Which of 16 films with (11-20) faces has a surface energy of 0.454 J/m², within 0.100 J/m²? To find out, we calculate the surface energy for one candidate after another with PBEsol in GPAW. For each candidate, the mean nearest-neighbour distance is known from earlier work, and the table below summarises it.

| candidate | crystal structure | film | mean nearest-neighbour distance (Å) |
|---|---|---|---|
| SnGeSiC(11-20) | R3m | 9.3 Å | 2.059 |
| NbSi2B(11-20) | R3m | 4.7 Å | 2.184 |
| ZnCd2Te3(11-20) | P3m1 | 9.0 Å | 2.677 |
| ScB2(11-20) | P6/mmm | 6.3 Å | 1.942 |
| TiTaC(11-20) | R3m | 6.2 Å | 2.077 |
| ZnHgS2(11-20) | R3m | 7.9 Å | 2.333 |
| InBP2(11-20) | P3m1 | 7.2 Å | 2.086 |
| Hg2SeS(11-20) | P3m1 | 8.5 Å | 2.525 |
| IrRuSi4(11-20) | R-3m | 7.7 Å | 2.399 |
| Al2BiAs(11-20) | R3m | 4.2 Å | 2.491 |
| VSiC2(11-20) | R3m | 6.2 Å | 1.847 |
| PdTeSe(11-20) | P3m1 | 3.9 Å | 2.516 |
| BaAu2(11-20) | P6/mmm | 9.6 Å | 2.958 |
| Mg3Se2S(11-20) | P3m1 | 6.2 Å | 2.455 |
| ZnS(11-20) | P6_3mc | 9.5 Å | 2.275 |
| Pb2TeS(11-20) | R-3m | 4.4 Å | 2.774 |

The choice is guided by a pattern seen in earlier results for films with (11-20) faces: a larger mean nearest-neighbour distance mostly comes with a lower surface energy.

The first candidate is VSiC2(11-20), and its surface energy comes out as 2.316 J/m². The target lies below this value. The next crystal should have a larger mean nearest-neighbour distance, and IrRuSi4(11-20), at 2.399 Å, is chosen. Its result is 1.575 J/m². Because the result is too high, we choose ZnCd2Te3(11-20) next, whose mean nearest-neighbour distance of 2.677 Å is larger. Its value is 0.263 J/m². From a straight line through the previous two points, the target should correspond to a mean nearest-neighbour distance near 2.637 Å. Hg2SeS(11-20), with 2.525 Å, is the closest candidate left and comes out at 0.179 J/m². With Hg2SeS(11-20) the value moved the wrong way, so factors other than the mean nearest-neighbour distance must play a part. The search goes on. Because the result is too low, we choose Mg3Se2S(11-20) next, whose mean nearest-neighbour distance of 2.455 Å is smaller. Its value is 0.558 J/m². The linear estimate from the last two results is a mean nearest-neighbour distance of about 2.474 Å, so we take Al2BiAs(11-20), whose mean nearest-neighbour distance of 2.491 Å is nearest among those left. It gives 0.453 J/m². With this result the search is complete, as this crystal is the one we set out to find.